Which of 13 films with (0001) faces that contain oxygen has an ionisation energy of 5.6 eV, within 0.1 eV, was determined by calculating the ionisation energy of the candidates one by one with PBEsol in the unnamed code.

Values of the mean nearest-neighbour distance are available from earlier calculations for all candidates and are collected in the following table.

| candidate | crystal structure | film | mean nearest-neighbour distance (Å) |
|---|---|---|---|
| TiNiO3(0001) | R-3 | 9.0 Å | 1.87 |
| MgTiO3(0001) | R-3 | 13.9 Å | 1.89 |
| InCu3O2(0001) | R-3m | 6.5 Å | 1.91 |
| SnO2(0001) | P3_121 | 8.3 Å | 1.96 |
| In2O3(0001) | R-3c | 7.3 Å | 2.07 |
| GeO2(0001) | P3_221 | 15.2 Å | 1.75 |
| La2O3(0001) | P-3m1 | 12.1 Å | 2.41 |
| SiO2(0001) | P3_221 | 12.7 Å | 1.60 |
| GaInO3(0001) | R-3 | 14.1 Å | 1.99 |
| LaOF(0001) | R-3m | 13.4 Å | 2.43 |
| Si7Se2O12(0001) | – | 13 Å, Se at the surface | 1.66 |
| LiNbO3(0001) | R-3 | 9.5 Å | 1.91 |
| Gd2SeO2(0001) | – | 12 Å, Se at the surface | 2.46 |

Candidates were selected with the help of earlier results for films with (0001) faces that contain oxygen, which show that a larger mean nearest-neighbour distance mostly coincides with a lower ionisation energy.

For TiNiO3(0001), the first candidate, the ionisation energy was calculated as 6.9 eV. Since the value exceeded the target, In2O3(0001), with a larger mean nearest-neighbour distance of 2.07 Å, was calculated next, yielding 6.8 eV. The value being above the target, the next candidate was La2O3(0001), which has a larger mean nearest-neighbour distance (2.41 Å). It gave 5.5 eV. This crystal matches the target of 5.6 eV within the tolerance and was accordingly taken as the result of the search.